Using VASP with PBEsol, we search for the biaxial strain in the (001) plane at which the volume per atom of Sr3NbGaO7 (I4mm) equals 13.67 Å³ within 0.02 Å³. The set of available settings is limited to -2, -1, 0, +1 and +2 %.

Starting at 0 %, we obtain 13.42 Å³. The value so far is too low. Since stretching a crystal usually gives it more volume, the next setting should be +2 %, which gives 13.68 Å³. This is within the tolerance, so the search stops here. Interpolated between the runs, the value of exactly 13.67 Å³ lies at about +1.92 %.